The aim was to find, among 14 crystals of three elements, a crystal with a minimum direct gap of 1.967 eV within 0.100 eV. Calculations used TPSS in VASP, one candidate after another. The structures used here had been relaxed with PBE.

The mean atomic mass of each candidate is known and given in the table.

\begin{tabular}{lrr}
\hline
candidate & structure & mean atomic mass (u) \\
\hline
ZnTl2Cl4 & P2\_1 & 88.0 \\
AlInO3 & R-3c & 38.0 \\
HfGeO4 & P-4m2 & 52.5 \\
Si2Ge3Sn & I-4m2 & 65.5 \\
W3MoO12 & P4 & 52.5 \\
Pb2SeS & P-4m2 & 131.4 \\
SnS2O6 & Pa-3 & 31.0 \\
ZrHf3Se8 & P-4m2 & 104.9 \\
Mg4ZrN4 & P-43m & 27.2 \\
TlSbTe2 & R-3m & 145.3 \\
HfTiC2 & R3m & 62.6 \\
MgGeN2 & Pna2\_1 & 31.2 \\
Al2CO & P-6m2 & 20.5 \\
Zn4SeS3 & P3m1 & 54.6 \\
\hline
\end{tabular}

For crystals of three elements, earlier results show that the minimum direct gap is mostly smaller where the mean atomic mass is higher. The search made use of this.

The first calculation, for Mg4ZrN4, gives 2.775 eV. The result exceeds the target. HfGeO4, with its higher mean atomic mass of 52.5 u, gives 1.087 eV. A straight line through the last two results puts the target at a mean atomic mass of about 39.3 u. Of the remaining candidates, AlInO3 comes nearest (38.0 u). It gives 2.031 eV. It is therefore the crystal we were looking for. The search took three runs.